## Finding the share of C replaced by B that gives Si3C (R3m) a chosen lattice parameter a

This search looks for the share of C replaced by B at which the lattice parameter a of Si3C (R3m) equals 3.3110 Å, to within 0.0030 Å. All runs are done with PBEsol in the unnamed plane-wave code. The search is limited to the settings 0, 6.25, 11.11 and 25 %, since runs are possible there and nowhere else.

The search starts at 6.25 %. The result is 3.3047 Å.

The value lies below the target. Since the direction is not yet known, a second run follows at 11.11 %. It gives 3.3206 Å.

The target of 3.3110 Å falls between two neighbouring settings, 6.25 % and 11.11 %. Neither result is close enough. The closer of the two is 6.25 %, which gives 3.3047 Å. Drawing a straight line between the results, the target corresponds to about 8.2 %.